At what biaxial strain in the (0001) plane does the mean nearest-neighbour distance of MoS2 (P6_3/mmc) reach 2.399 Å, within 0.002 Å? Calculations with PBE+D3(BJ) in GPAW are used to answer this. The available runs are limited to the settings -1.5, 0, +1.5 and +3 %.

The initial run is made at +3 % and gives 2.422 Å. Given that stretching a crystal usually moves its atoms apart, a value that is too high points towards 0 %. The run at that setting gives 2.399 Å. The result meets the target within the tolerance, and the search stops here, after two runs.